Search over biaxial strain in the (001) plane for a target density in Ba2TiRuO6 (P4/mmm)

At which biaxial strain in the (001) plane does the density of Ba2TiRuO6 (P4/mmm) reach 6.97 g/cm³, within 0.01 g/cm³? Calculations with PBEsol in Quantum ESPRESSO answer this. Sampling is restricted to -3, -2, -1 and 0 %, with nothing in between.

The search begins at 0 %, with a result of 6.88 g/cm³. The value so far is too low. Since stretching a crystal usually lowers its density, the next run moves to -1 %, which gives 6.97 g/cm³. The target of 6.97 g/cm³ is met within the tolerance, and the search is complete after two runs.